This search looked for the pressure that gave BaMg2Sb2 (P-3m1) a c-axis lattice thermal conductivity at 300 K of 6.1 W/(m K), within 0.2 W/(m K). The c-axis lattice thermal conductivity at 300 K was calculated with PET-OMat-S, using UPET. Calculations could be done only for the settings 0, 1.5, 3 and 4.5 GPa, and no values between or beyond these were available.

A first run was made at 4.5 GPa. It gave 8.4 W/(m K). With the first result too high at the outermost setting, only one direction was left to search. I then ran 3 GPa, and it gave 7.2 W/(m K). From a straight line through the two most recent runs, the target lay at about 1.6 GPa. The next run was made at 1.5 GPa, the nearest available setting, and gave 6.0 W/(m K). This result was close enough to the target of 6.1 W/(m K), and the search was stopped after three runs.